At which biaxial strain in the (11-20) plane does the density of Ga5Sb2As3 (R3m) reach 5.250 g/cm³, within 0.020 g/cm³? Calculations with r2SCAN in VASP 6.6.1 answer this. Calculations can be done at 0, +1.2, +2.4 and +3.6 % and at no other setting.

Starting at +3.6 %, the result is 5.098 g/cm³.

It is known that stretching a crystal usually lowers its density. With the current value too low, the search continues at +2.4 %, which yields 5.191 g/cm³.

A straight line through the two latest results crosses the target near +1.6 %. The closest available setting is +1.2 %, and it yields 5.286 g/cm³.

No available setting meets the target. The target of 5.250 g/cm³ falls between the results of the neighbours +1.2 % and +2.4 %, neither of which is close enough, and the nearer one is +1.2 % at 5.286 g/cm³. Linear interpolation places the target at about +1.7 %.